# Which of the crystals that contain magnesium has the wanted band gap

We searched 10 crystals that contain magnesium for one with a band gap of 2.99 eV, within 0.09 eV, computing the band gap of each candidate in turn with HSEsol in VASP 6.6.1. The geometries used here come from earlier relaxations with PBEsol.

The table gives the known mean atomic mass of every candidate.

```
candidate	structure	mean atomic mass (u)
MgP2O6	P4_2/mnm	20.25
MgZn5Hg2Te4S4	P1	86.94
MgZnSe2	R-3m	61.91
MgZn3O4	Cm	35.56
Mg2HfTiO6	P4/mmm	37.10
MgFePbH6	F-43m	32.60
Mg3TeSe2	P-3m1	59.74
MgSe	zinc blende	51.64
Mg3Te2Se	P3m1	67.85
MgZn6CdO8	Cm	41.06
```

The choice is guided by earlier results for crystals that contain magnesium, in which a higher mean atomic mass mostly came with a smaller band gap.

Starting with MgP2O6, we obtain 4.56 eV.

This is too high, so we turned to a crystal with a higher mean atomic mass: MgZn6CdO8, whose mean atomic mass is 41.06 u, gives 2.38 eV.

A straight line through the last two results puts the target at a mean atomic mass of about 35.24 u. Of the remaining candidates, MgZn3O4 (35.56 u) comes nearest, and it gives 2.94 eV.

The result falls within the tolerance, so this is the crystal the search was looking for.